Task: determine the pressure for which the band gap of Li8PtO6 (R-3) equals 2.198 eV to within 0.010 eV, using LDA calculations in FLEUR. The geometries used here come from relaxations with PBEsol. We may carry out runs at 0, 2.5, 5 and 10 GPa and at no intermediate or additional settings.

Starting at 2.5 GPa, the calculation gives 2.219 eV.

The result is too high. To find the direction a second run is needed: at 0 GPa it gives 2.161 eV. Neither 0 GPa nor 2.5 GPa gives a result within the tolerance, although the target of 2.198 eV lies between them and no setting exists in between. The closest result is that of 2.5 GPa, namely 2.219 eV. A straight line through the two results meets the target at about 1.6 GPa.